For CdZnS2 (P3m1), we want a mean nearest-neighbour distance of 2.377 Å (within 0.001 Å) and ask which strain along [0001] under uniaxial stress gives it. Calculations with PET-OMAD-S in UPET 0.3.1 were used to find out. The runs were limited to -1, 0, +1 and +2 %, so no other settings were available to us.

The first run, at 0 %, gives 2.373 Å.

So far the value is too low. We know that stretching a crystal usually moves its atoms apart, so the next step was +1 %, which gave 2.377 Å. We stopped here, since this result is within the tolerance. In total the search took two runs.